MgGaAu2 (P6_3/mmc): determination of the biaxial strain in the (11-20) plane required for a specified density

We require the biaxial strain in the (11-20) plane that brings the density of MgGaAu2 (P6_3/mmc) to 11.14 g/cm³ (tolerance 0.01 g/cm³). Runs were made with SIESTA 5.4.2 at the WC level. The settings that can be calculated are 0, +0.5, +1 and +1.5 %. Values in between cannot be run.

Starting at 0 %, the value obtained is 11.19 g/cm³.

The result stands too high, and stretching a crystal usually lowers its density. On that basis +0.5 % is chosen next and gives 11.14 g/cm³. This meets the target of 11.14 g/cm³ within tolerance. The search is complete after two runs.